Which thickness of a film with (110) faces gives NaCl (rock salt) an ionisation energy of 6.263 eV, within 0.004 eV? Runs with PBE+rVV10L in VASP settle this. All structures were first relaxed using PBE. Calculations can only be run at the following settings: 6, 10.1, 14.1 and 18.1 Å.

Starting at 10.1 Å, the calculation gives 6.231 eV. The result is too low. To find the direction a second run is needed: at 18.1 Å it gives 6.272 eV. The target lies between the results at 10.1 Å and 18.1 Å, so we try 14.1 Å, in between. It gives 6.262 eV. That is close enough to the target, so we stop here.